I wanted to find, among 12 films that contain nitrogen, one with an ionisation energy of 3.0 eV give or take 0.1 eV. Each candidate was calculated in turn with r2SCAN in the unnamed plane-wave code. For each candidate, the band gap is known from earlier calculations and is shown below.

```
candidate         crystal structure                     film  band gap (eV)
Sc3GaIn2N6(010)                C2/m                    9.6 Å            1.0
Ca2PN3(001)                    Cmce                   11.2 Å            2.9
ZnGeN2(11-20)                   R3m                    4.8 Å            0.8
Ca2VN3(001)                    C2/c                    5.7 Å            1.9
Sr10Br2N5F3(001)                  –  13 Å, Br at the surface            1.4
YCN(010)                       C2/m                    7.4 Å            0.5
YSc3InN5(110)                  I4mm                    4.6 Å            1.2
BN(11-20)                  wurtzite                    5.1 Å            4.6
In5P3N2(11-20)                  R3m                    5.8 Å            0.7
SrN6(010)                      Fddd                   11.5 Å            3.9
Al5GaN6(10-10)                 P31m                   14.1 Å            3.5
MgGeN2(11-20)                  P3m1                    9.6 Å            1.2
```

Among films that contain nitrogen, a larger band gap has mostly gone with a higher ionisation energy in earlier results. I relied on that when picking candidates. For SrN6(010), my first candidate, the ionisation energy is 5.8 eV. Since the value is too high, the next choice is YCN(010), whose band gap is smaller at 0.5 eV. The result is 2.9 eV. YCN(010) comes out at 2.9 eV, on target. In total I needed two runs.